Sought is the thickness of a film with (010) faces at which Zn2SeS (Cm) has a band gap of 4.21 eV, within 0.03 eV. Calculations with PBE0@PBE in GPAW 26.7.0 are used. All structures had been relaxed with PBEsol before the values were calculated. Only 3.9, 5.8, 7.8 and 9.7 Å are supported as settings for new runs.

The first run, at 3.9 Å, gives 4.76 eV.

The opening run at the outermost setting gave too high a value. The search was accordingly continued on the only side left, with 7.8 Å, for which 4.19 eV was obtained.

This result lies within the tolerance of the target value, so no further runs were made.